# Screening crystals that contain tellurium by band gap

Using HSE06 in VASP 6.6.1, I calculate the band gap of 10 crystals that contain tellurium one at a time until one gives 1.08 eV within 0.08 eV. The geometries used here had been relaxed with r2SCAN in advance. Each candidate's mean atomic mass is known beforehand and appears below.

```
candidate,mean atomic mass (u)
Sn2Te5 (C2/m),125.1
HgTe (wurtzite),164.1
ZnTe (P6_422),96.5
Hg6Te3Se2S (P3m1),148.0
Cd2SnTe2Se (P-3m1),113.0
Cd3TeSe2 (Cmc2_1),103.8
Mg3Hg3Te5Se (P3m1),116.0
Mn3TeO6 (R-3),38.8
MgZn2Te3 (Cmc2_1),89.6
Cd6TeSe4S (Cm),95.8
```

My choice was guided by earlier results for crystals that contain tellurium. In these, a higher mean atomic mass mostly comes with a smaller band gap.

1. Sn2Te5 comes first, and its band gap is 0.77 eV.
2. To bring the value up, I pick Cd2SnTe2Se, with a lower mean atomic mass (113.0 u), and get 0.00 eV.
3. The result for Cd2SnTe2Se moved away from the target, against the rule of thumb, so the mean atomic mass is not all that counts. I continue the search. Since the value is below the target, I choose MgZn2Te3, whose mean atomic mass is lower at 89.6 u. Its result is 2.50 eV.
4. A linear estimate from the last two results points to a mean atomic mass near 102.9 u. The closest remaining candidate is Cd3TeSe2, at 103.8 u, which gives 1.12 eV.

This crystal meets the target of 1.08 eV, which ends the search.